For Ti9Nb (P-6m2), the pressure is to be found at which the lattice parameter a equals 2.82 Å within 0.01 Å. Runs are made with GFN1-xTB in tblite. Runs are limited to the following settings: 0, 5, 10 and 20 GPa.

A first calculation is made at 0 GPa, with the result 2.91 Å. So far the value is too high. It is known that pressure usually shortens the lattice parameters, and the search is therefore moved to 10 GPa, where 2.86 Å results. A straight line through the last two runs reaches the target at about 18.0 GPa. The nearest available setting, 20 GPa, gives 2.81 Å. With this result inside the tolerance, the search is complete after three runs.